Calculations with LDA, run in CP2K, were set up to find the biaxial strain in the (001) plane at which the density of Si (Ia-3) reached 2.590 g/cm³, give or take 0.009 g/cm³. Only a fixed set of settings was available for the simulations: -1.5, 0, +1.5 and +3 %.

Starting at 0 %, the calculation returned 2.645 g/cm³. With the current value too high, the search drew on a basic fact: stretching a crystal usually lowers its density. Following it, the next run was made at +3 % and gave 2.527 g/cm³. The last two runs, joined by a straight line, pointed to roughly +1.4 %. At +1.5 %, the closest setting on offer, the result was 2.585 g/cm³. This matched 2.590 g/cm³ closely enough, and the search was complete.